The minimum optical phonon frequency of LaLuO3 (P3m1) is to be brought to 106.04 cm⁻¹, within 0.70 cm⁻¹, by adjusting the pressure. All runs use PBEsol in GPAW. The admissible settings are limited to 0, 3, 6 and 12 GPa.

A first calculation is made at 0 GPa, with the result 98.65 cm⁻¹. An extreme setting was used for the first run, and the resulting value fell short of the target. The remaining settings all lie on one side of it. Of these, 6 GPa came next and gave 106.38 cm⁻¹.

This meets the target within the tolerance. The search concludes after two runs. An interpolation between the runs places the exact value of 106.04 cm⁻¹ at approximately 5.74 GPa.